Target: a density of 6.407 g/cm³ (within 0.010 g/cm³) for Ti2AlNi2Sb (R3m). The biaxial strain in the (0001) plane is varied and each setting is calculated with PBEsol in VASP 6.6.1. The entries for this crystal cover -1.6, -0.8, 0, +0.8 and +1.6 % and no other settings.

The first run, at 0 %, gives 6.277 g/cm³.

The value so far is too low. Since stretching a crystal usually lowers its density, the next run uses -1.6 %, which gives 6.407 g/cm³. The result lies within the tolerance, and the search stops here.